MoP (WC type): setting the density by way of the pressure

The question here is at which pressure the density of MoP (WC type) reaches 7.58 g/cm³, within 0.01 g/cm³, and we answer it with MACE-MPA-0 calculations in MACE 0.3.16. Keep in mind, though, that runs are possible at 0, 2.5, 5 and 10 GPa and nowhere in between.

First we try 0 GPa. That gives 7.43 g/cm³.

The value so far is too low, and since pressure raises the density, the next setting to try is 2.5 GPa, which gives 7.50 g/cm³.

A straight line through the last two runs reaches the target at about 5.4 GPa. The nearest setting we can use is 5 GPa, and it gives 7.57 g/cm³.

That is close enough, and with three runs made the search is finished.